At which biaxial strain in the (001) plane does the strain normal to the plane of W4Se7S (Pm) reach 0.157 %, within 0.030 %? Calculations with GFN1-xTB in tblite 0.8.0 answer this. Runs are possible at -1, -0.5, +0.5 and +1 % and at no other setting.

A first run is made at +0.5 %, and it gives −0.147 %. The value so far is too low. Since a crystal that is stretched in a plane usually gets thinner across it, the next setting to try is −0.5 %, which gives 0.150 %. That result is close enough to 0.157 %, and the search stops after two runs.